Which biaxial strain in the (0001) plane brings the volume per atom of GaAlAs2 (P3m1) to 23.853 Å³, within 0.080 Å³? GFN1-xTB calculations in tblite are made at several settings to find out. The available settings are limited to 0, +1.5, +3 and +4.5 %.

The run at 0 % comes first and gives 22.798 Å³. It is known that stretching a crystal usually gives it more volume. The value so far being too low, +1.5 % was chosen next and gave 23.310 Å³. A linear estimate points to roughly +3.1 %, so the next run is at the nearest setting, +3 %. It gives 23.853 Å³. The target of 23.853 Å³ is met within the tolerance, and the search is complete.